The task is to find, among 12 crystals that contain carbon, a crystal with a minimum direct gap of 4.6 eV within 0.1 eV. We use HSE06@PBE in GPAW and treat the candidates one by one. The geometries rest on r2SCAN, with which we relax each crystal before the calculations reported here. Each candidate comes with a known mean atomic mass, listed here.

| candidate | structure | mean atomic mass (u) |
|---|---|---|
| Si2SnC3 | P6_3mc | 35.2 |
| SiC | R-3m | 20.0 |
| Ga4CO4 | Cmc2_1 | 39.4 |
| HfSiC2 | P6_3mc | 57.6 |
| Si2SnCO8 | Imm2 | 26.2 |
| Zr3Si5C8 | P-4 | 31.9 |
| LiCNO | R3m | 12.2 |
| SiC5 | P3m1 | 14.7 |
| CaC2 | I4/mmm | 21.4 |
| KAuC2N2 | R-3 | 48.0 |
| Si9C | I-4 | 26.5 |
| CaH2CClO3 | C2/m | 17.2 |

The choice of the next candidate follows a trend seen in earlier results for crystals that contain carbon: a higher mean atomic mass mostly comes with a smaller minimum direct gap. The first candidate is KAuC2N2, and its minimum direct gap comes out as 3.3 eV. We are below the target and move to Si2SnC3, whose mean atomic mass of 35.2 u is lower. This gives 3.4 eV. This result is too low, so we turn to a crystal with a lower mean atomic mass: Si2SnCO8, whose mean atomic mass is 26.2 u. It gives 4.4 eV. The value lies below the target. We therefore choose CaC2, with a lower mean atomic mass of 21.4 u, and obtain 3.8 eV. Against the rule of thumb, the result for CaC2 moves away from the target. The mean atomic mass is thus only part of the picture, and we go on. Since the result falls short of the target, the next candidate has a lower mean atomic mass. We take SiC5 (14.7 u) and find 4.5 eV. The crystal therefore satisfies the condition, and the search stops here.